The question here is which of 9 crystals that contain indium has a mean nearest-neighbour distance of 2.609 Å, within 0.009 Å. We calculate the mean nearest-neighbour distance for one candidate at a time, using PBE+D3(BJ) in GPAW.

The table below lists the mean atomic mass of each candidate, which is already known.

| candidate | mean atomic mass (u) |
|---|---|
| In2Se3 (P3m1) | 93.3 |
| GaIn3Te4 (P3m1) | 115.6 |
| InSe (P-6m2) | 96.9 |
| AlInSeS (Pm) | 63.2 |
| AlGaInP3 (P3m1) | 50.7 |
| AlIn3Se4 (P3m1) | 85.9 |
| GaInTe2 (P6_3mc) | 109.9 |
| In4TeSe2S (Cm) | 97.1 |
| GaIn3S4 (P3m1) | 67.8 |

In crystals that contain indium, as earlier results show, the mean nearest-neighbour distance is mostly larger when the mean atomic mass is higher. This served as our guide in the search.

The search begins with GaIn3Te4. Its mean nearest-neighbour distance is 2.752 Å. The result is above the target. We therefore pick AlIn3Se4, whose mean atomic mass is lower at 85.9 u, and obtain 2.607 Å. Since this crystal meets the target, we stop here.